# Which biaxial strain in the (001) plane sets the band gap of SiGeN2O (Cm) to a given value

Calculations with LDA in GPAW 26.7.0 were used to find the biaxial strain in the (001) plane at which the band gap of SiGeN2O (Cm) is 3.299 eV, within 0.020 eV. Structures were not relaxed at this level but taken from a PBEsol relaxation. The setting can only take the values -1, 0, +1 and +2 %.

I began at 0 % and got 3.533 eV. Above the target, and one run cannot tell which way to move. At +1 %: 3.412 eV.

From a linear estimate the target lies at about +1.9 %, so next is +2 %, the closest available. It gives 3.296 eV. The target was 3.299 eV, and this result is within the tolerance, which ends the search.